The question was at which pressure the minimum direct gap of SnO2 (rutile) reached 0.962 eV, within 0.020 eV. We answered it with PBEsol calculations in VASP. The available settings were 0, 1.5, 3 and 6 GPa. No others could be used.

A first run at 0 GPa came out at 0.877 eV. The first run had used the setting at one end of the range. Its result was too low. Only settings on one side were left. The next was 1.5 GPa. It gave 0.957 eV. That fell within the tolerance. No further run was needed.